# Matching the maximum zone-centre phonon frequency without LO shift of Ga3InSe3S (P3m1) to a target value through the strain along [1-100] under uniaxial stress

For Ga3InSe3S (P3m1), the strain along [1-100] under uniaxial stress giving a maximum zone-centre phonon frequency without LO shift of 302.2 cm⁻¹ (within 0.4 cm⁻¹) is determined by a series of PBE+D3(BJ) runs in the unnamed code. Calculations are available for 0, +1.5, +3 and +4.5 % only.

A first run at +4.5 % gives 293.8 cm⁻¹. A value that is too low was obtained in the first run, which used the extreme setting. Only one side is therefore left, and +1.5 % is run next, giving 298.9 cm⁻¹. From the last two runs, a straight line suggests about −0.4 %. The closest setting available is 0 %, which yields 302.4 cm⁻¹. The target is thus met within the tolerance after three runs.